Calculations with MACE-MPA-0+D3(BJ) in MACE are run on one candidate at a time to find which of 11 crystals of space group C2/m that contain oxygen has a shear modulus of 35 GPa, within 2 GPa.

The following table lists the candidates together with their formation energy, which earlier calculations had already provided.

```
candidate     formation energy (eV/atom)
GaIn3Cu4O8                       −1.3073
ScZn2Al2InO8                     −2.5574
MgSiO3                           −2.8358
LiHf2BiO6                        −2.7478
Ca6Si2SO                         −1.2868
CaMg2Hg3O6                       −1.7847
Zn2GePb2O8                       −1.2972
ScAlCu2O4                        −2.3204
Sc2AlAg3O6                       −2.3133
Zr3GeO8                          −3.0703
LaLuO3                           −3.7252
```

In earlier results for crystals of space group C2/m that contain oxygen, a lower shear modulus mostly appears together with a higher formation energy, and the search used this relation to decide which candidates to calculate.

Calculating ScZn2Al2InO8 first yields a shear modulus of 76 GPa. That result is too high, so the next candidate is a crystal with a higher formation energy: Ca6Si2SO, whose formation energy is −1.2868 eV/atom. It gives 25 GPa. The last two results, joined by a straight line, point to a formation energy of about −1.5359 eV/atom. Since GaIn3Cu4O8 comes nearest among those left, with −1.3073 eV/atom, it is calculated next and gives 36 GPa. With this the search ended, since this crystal meets the target of 35 GPa, after three runs in total.